Searching crystals of space group R3m that contain sulfur for a crystal with a given basal-plane lattice thermal conductivity at 300 K

Our aim is a crystal with a basal-plane lattice thermal conductivity at 300 K of 10.8 W/(m K), within 0.5 W/(m K), among 12 crystals of space group R3m that contain sulfur. We calculate candidates one after the other with PBEsol in VASP 6.6.1.

For every candidate, the mean atomic mass is known in advance. The table lists it.

| candidate | mean atomic mass (u) |
|---|---|
| Cd5TeSeS3 | 86 |
| Cd5Te2Se2S | 101 |
| Cd2TeS | 96 |
| Zn5TeSeS3 | 63 |
| MgZn2S3 | 42 |
| Zn3CdSeS3 | 60 |
| MgZnSeS | 50 |
| Zn2BeS3 | 39 |
| Zn2TeS | 73 |
| ZnCdSeS | 72 |
| Mg2Cd2TeS3 | 62 |
| ZnHgSeS | 94 |

The search relies on earlier results for crystals of space group R3m that contain sulfur, in which a higher mean atomic mass mostly comes with a lower basal-plane lattice thermal conductivity at 300 K.

The first candidate is Zn2TeS, and its basal-plane lattice thermal conductivity at 300 K comes out at 9.8 W/(m K). Too low. We therefore turn to ZnCdSeS, whose mean atomic mass is lower at 72 u, and obtain 10.7 W/(m K). With this result the crystal matches 10.8 W/(m K), and the search stops after two runs.